At which share of Ni replaced by Pt does the formation energy of Ni2SiGe (P2_1/m) come to -0.406 eV/atom, within 0.008 eV/atom? Calculations with PBE, carried out in the unnamed plane-wave code, are used to answer this. A run may be performed at each of the settings 0, 25, 50, 75 and 100 %, but at no other setting.

At 75 %, the first calculation yields -0.540 eV/atom.

The value is too low, but the direction in which to move is not yet known. A second run is therefore made at 100 %, giving -0.570 eV/atom.

The result moved away from the target. The next run is therefore made at 50 %, on the other side, and gives -0.475 eV/atom.

Drawing a straight line through the last two points puts the target near 14 %. The next run is therefore made at 25 %, the nearest available setting, and gives -0.443 eV/atom.

The result moved toward the target without reaching it, so 0 %, further on, is tried next. The result is -0.400 eV/atom.

The target is thus met within the tolerance, and the search concludes after five runs.

For reference, all runs are collected in the following table in the sequence in which they were made.

```
share replaced (%)  formation energy (eV/atom)
75                                      -0.540
100                                     -0.570
50                                      -0.475
25                                      -0.443
0                                       -0.400
```